The question is which of 8 crystals that contain magnesium has an effective hole mass of 0.42 mₑ, within 0.06 mₑ. The effective hole mass is calculated one candidate at a time with mBJ in VASP. The geometries used here come from an earlier relaxation with PBE. Earlier calculations provide one band gap per candidate. The table lists these values.

| candidate | structure | band gap (eV) |
|---|---|---|
| Mg2HgAsP | P3m1 | 0.359 |
| Mg2ZnAsP | P3m1 | 1.325 |
| MgSn2PbO6 | R3 | 2.935 |
| MgZn6O7 | Imm2 | 2.708 |
| Mg2Zn3Te4Se | R3m | 1.771 |
| Mg2GeSnN4 | Pc | 2.954 |
| MgSiN2 | Pna2_1 | 5.341 |
| Mg3Zn4CdSe8 | Pm | 2.818 |

The choice of candidates follows a trend seen in earlier results for crystals that contain magnesium. In these, a larger band gap usually comes with a larger effective hole mass. First, Mg2HgAsP is calculated. The result is 0.27 mₑ. The value is below the target. The next candidate needs a larger band gap. Mg2ZnAsP has 1.325 eV and gives 0.28 mₑ. The result falls short of the target. So we choose Mg2Zn3Te4Se, whose band gap is larger at 1.771 eV. Its result is 0.45 mₑ. This matches the target of 0.42 mₑ within the tolerance. It is the crystal that was sought.